Calculations with LDA in FLEUR are used to find, among 10 crystals that contain iron, one whose net spin moment per atom is 1.75 μB within 0.05 μB. Candidates are taken one at a time. All crystal structures were relaxed beforehand with r2SCAN. Previous calculations give the density of states near the Fermi level for each of the candidates. These values are set out in the table that follows.

```
candidate	structure	DOS within 0.2 eV of the Fermi level (states/eV per atom)
FeNiPt2	P3m1	1.01
FePd3	Cu3Au type	1.13
Fe2NiPt5	I4/mmm	1.19
Fe7Ni2	P-31m	1.34
Fe3As	P6_3/mmc	0.98
MnFeBi2O6	R-3	0.44
Fe2NiPt	Pmmm	0.73
La2TiFeO6	Fm-3m	0.36
Fe3As	Cu3Au type	1.36
Ba2FeMoO6	Fm-3m	0.20
```

Among crystals that contain iron, a higher density of states near the Fermi level has mostly gone with a larger net spin moment per atom in earlier results, and the choice of candidates is guided by this. The first calculation, for MnFeBi2O6, yields 0.70 μB. Since the result falls short of the target, Fe2NiPt5 is chosen next for its higher density of states near the Fermi level of 1.19 states/eV per atom. Its value is 1.08 μB. This is too low, so the next candidate has a higher density of states near the Fermi level: Fe3As (Cu3Au type), with 1.36 states/eV per atom. It gives 1.77 μB. Being within the tolerance, this crystal satisfies the search, and no further candidates are examined.